A target substitution energy among silver-doped crystals

Using the unnamed code and r2SCAN+D3(BJ)-ATM, the substitution energy of 13 silver-doped crystals is calculated one candidate at a time until a value of 13.78 eV within 0.40 eV is found. The table below lists the distance to the site's neighbours of each candidate, taken from earlier calculations.

```
candidate  crystal structure                      defect  mean distance to neighbours (Å)
ZnS              zinc blende  Ag-doped, cell of 54 atoms                             2.46
MgWO4                   P2/c  Ag-doped, cell of 24 atoms                             2.21
Cu2ZnSnS4                I-4  Ag-doped, cell of 32 atoms                             2.45
InCuTe2                I-42d  Ag-doped, cell of 32 atoms                             2.75
LaAlO3                  R-3c  Ag-doped, cell of 40 atoms                             2.08
MgSiP2                 I-42d  Ag-doped, cell of 40 atoms                             2.50
CuBC4N4                P-43m  Ag-doped, cell of 40 atoms                             2.20
ZnMoO4                  P2/c  Ag-doped, cell of 24 atoms                             2.21
Ta2O5                   C2/c  Ag-doped, cell of 28 atoms                             2.01
LiCl               rock salt  Ag-doped, cell of 54 atoms                             2.67
MgZnO2                Pmc2_1  Ag-doped, cell of 32 atoms                             2.20
CdSe               rock salt  Ag-doped, cell of 32 atoms                             2.84
ScVO4                 I4_1/a  Ag-doped, cell of 24 atoms                             1.96
```

Among silver-doped crystals, a larger distance to the site's neighbours has mostly gone with a lower substitution energy in earlier results. The choice of candidate is guided by this.

The substitution energy of Ag-doped CuBC4N4, taken first, comes out as 1.06 eV. As the last value lies below the target, Ag-doped Ta2O5, with a smaller distance to the site's neighbours of 2.01 Å, follows. It yields 13.79 eV. The target of 13.78 eV is met, so this is the crystal that was looked for.